### Screening crystals that contain copper for a target effective hole mass

The task is to find which of 13 crystals that contain copper has an effective hole mass of 0.13 mₑ, within 0.02 mₑ. The effective hole mass is calculated for one candidate at a time with PBEsol in the unnamed plane-wave code. The candidates and their minimum direct gap, known from earlier calculations, are as follows.

| candidate | minimum direct gap (eV) |
|---|---|
| Ga2CuPS2 (I-4m2) | 0.415 |
| LiCuS (P4_2/mmc) | 0.369 |
| NbCu3S4 (P-43m) | 2.090 |
| Al3CuP2Se2 (P-4m2) | 0.892 |
| AlGaCu2Te2Se2 (C2) | 0.404 |
| MgCu2SiSe2S2 (Fmm2) | 1.205 |
| Al2CuAgTe4 (I-42m) | 0.587 |
| Y2CuPSe2 (I-4m2) | 1.115 |
| GaCuSiSe4 (I-4) | 1.423 |
| Na2LiCuTe2 (P-6m2) | 0.720 |
| Ga2Cu2Se3S (C2) | 0.299 |
| Zn2AlCuS4 (I-42m) | 1.699 |
| ZnCuAgGeS4 (I-4) | 0.308 |

Among crystals that contain copper, a larger minimum direct gap has in earlier results mostly gone with a larger effective hole mass, and the choice is made accordingly.

The first calculation, for Y2CuPSe2, gives 0.90 mₑ. With the value too high, the next choice is Ga2Cu2Se3S, whose minimum direct gap of 0.299 eV is smaller. The calculation gives 0.14 mₑ. With this result the target of 0.13 mₑ is met within the tolerance, and the search among the crystals ends here.